This section seeks the biaxial strain in the (0001) plane that brings the Debye temperature of SiC (wurtzite) to 1132 K, within 2 K. The calculations are done with PBEsol in Quantum ESPRESSO. Within this work, runs are possible at 0, +1, +2 and +3 % and at no other settings.

With 0 % as the first setting, the result is 1140 K. A value that is too high at an end of the range leaves just one direction to go. So the search moves to +1 %. This run gives 1131 K. With this value inside the tolerance, the search is complete after two runs.